Identification of a crystal with a specified maximum atomic spin moment among crystals that contain iron

The aim is to identify which of 13 crystals that contain iron has a maximum atomic spin moment of 3.415 μB, within 0.040 μB. The maximum atomic spin moment is calculated for one candidate at a time with OFR2 in VASP. The geometries were taken from an earlier relaxation with r2SCAN.

Values of density of states near the Fermi level from earlier calculations are given for all candidates in the following table.

```
candidate              DOS within 0.2 eV of the Fermi level (states/eV per atom)
FeCo4Ni4 (I4/mmm)                                                            1.0
Fe7Ni (Fm-3m)                                                                1.1
Al3Fe4 (I4/mmm)                                                              0.4
FeNi3 (Cu3Au type)                                                           0.7
TlFeAg2S4 (I-4)                                                              0.3
Ba2Fe2Se2OF2 (I4/mmm)                                                        0.3
CaYFe2O5 (P4/mmm)                                                            0.4
TaFePb2O6 (P4/mmm)                                                           0.2
BaYFe2O5 (P4/mmm)                                                            0.4
SrYFe2O5 (P4/mmm)                                                            0.4
Fe7Cu (Fm-3m)                                                                0.9
Fe7Co (Fm-3m)                                                                1.1
Fe7Ru (Fm-3m)                                                                1.4
```

In earlier results for crystals that contain iron, the density of states near the Fermi level and the maximum atomic spin moment mostly move in opposite directions: a higher density of states near the Fermi level goes with a smaller maximum atomic spin moment. This trend is used in selecting the next candidate.

1. The search begins with Fe7Cu, giving 2.612 μB.
2. As the last result is too low, TaFePb2O6, with a lower density of states near the Fermi level (0.2 states/eV per atom), was calculated next and gave 3.614 μB.
3. As the last result is too high, Al3Fe4, with a higher density of states near the Fermi level (0.4 states/eV per atom), was calculated next and gave 2.417 μB.
4. To bring the value up, the next pick had a lower density of states near the Fermi level. It was TlFeAg2S4, whose density of states near the Fermi level was 0.3 states/eV per atom, and the result was 3.418 μB.

This is within the tolerance of the target, so this crystal is the one sought, and the search was ended after four runs.